Using optB88-vdW in CP2K, we look for the biaxial strain in the (100) plane at which the minimum direct gap of Sr2TiSnO6 (I4/m) equals 3.17 eV to within 0.02 eV. Keep in mind that calculations are available only at -4.5, -3, -1.5 and 0 %, so the answer has to be one of these settings.

Starting at 0 %, we find 2.75 eV. A value that is too low at an extreme setting leaves only one direction open. Accordingly, -1.5 % was examined next, and it gave 2.90 eV. The linear estimate through the last two runs is about -4.2 %. At -4.5 %, the nearest setting available, the result is 3.18 eV. This is within the tolerance, so the search stops here.

Below, the runs described above are listed in the order in which they were carried out.

<table>
<tr><th>strain (%)</th><th>minimum direct gap (eV)</th></tr>
<tr><td>0</td><td>2.75</td></tr>
<tr><td>-1.5</td><td>2.90</td></tr>
<tr><td>-4.5</td><td>3.18</td></tr>
</table>